## Searching crystals of space group Cm that contain phosphorus for a target formation energy

This record asks which of 12 crystals of space group Cm that contain phosphorus has a formation energy of -0.290 eV/atom, to within 0.010 eV/atom. The formation energy is calculated for one candidate at a time with MACE-MPA-0 in MACE. Earlier calculations give the following values of volume per atom for the candidates:

\begin{tabular}{lr}
\hline
candidate & volume per atom (Å³) \\
\hline
AlGa3In2AsP5 & 23.15 \\
AlGaInP3 & 22.72 \\
Al2Ga2AsP2N & 18.38 \\
Ga2In4Sb2AsP3 & 27.89 \\
Ga2In4Sb3P3 & 28.81 \\
Al4Ga3As6P & 23.11 \\
AlIn5P6 & 25.59 \\
In5As4P & 29.02 \\
Al3SbAsP & 24.16 \\
Ga5In3SbAsP6 & 24.40 \\
Al2Ga4SbP5 & 22.13 \\
Al3Ga2As3P2 & 22.33 \\
\hline
\end{tabular}

Earlier results for crystals of space group Cm that contain phosphorus show that those with a larger volume per atom mostly have a higher formation energy, and this guided the choice of candidates.

A first calculation for AlGa3In2AsP5 returns -0.362 eV/atom. Too low. Moving to a larger volume per atom, the search takes AlIn5P6, at 25.59 Å³, which returns -0.289 eV/atom. The search ends with this crystal, whose result is within the tolerance.